Among 12 crystals that contain samarium, one with a volume per atom of 28.98 Å³ within 0.60 Å³ is sought. PBEsol calculations in VASP treat one candidate at a time.

The candidates and their mean atomic masses, known in advance:

| candidate | structure | mean atomic mass (u) |
|---|---|---|
| SmAsSe | P4/nmm | 101.4 |
| SmClO | P4/nmm | 67.3 |
| SmLuTe2 | R-3m | 145.1 |
| Sm2O3 | P-3m1 | 69.7 |
| SmS | rock salt | 91.2 |
| SmInRh2Bi | I4mm | 136.0 |
| CaSm | P4/mmm | 95.2 |
| SmFeNiSn2 | I-4m2 | 100.5 |
| LaSmSb2Te2 | P4mm | 131.3 |
| SmCrGe3 | P6_3/mmc | 84.0 |
| SmNi2Si3 | P6/mmm | 58.7 |
| SmH2 | fluorite | 50.8 |

Earlier results for crystals that contain samarium show that those with a higher mean atomic mass mostly have a larger volume per atom. This trend guides the choice of candidates, and it applies only to crystals that contain samarium.

1. The first candidate is SmH2, with a volume per atom of 13.43 Å³.
2. This is too low, so a crystal with a higher mean atomic mass is next: SmAsSe, with 101.4 u. It gives 22.42 Å³.
3. By linear estimate from the last two results, the target lies near a mean atomic mass of 138.3 u. The closest remaining candidate, SmInRh2Bi at 136.0 u, gives 22.26 Å³.
4. Contrary to the rule of thumb, SmInRh2Bi moves the result away from the target, which shows that the mean atomic mass is not the only factor. The search continues. The next candidate, SmLuTe2, has a higher mean atomic mass of 145.1 u and gives 28.81 Å³.

The search stops here, since this crystal meets the target. Total: four runs.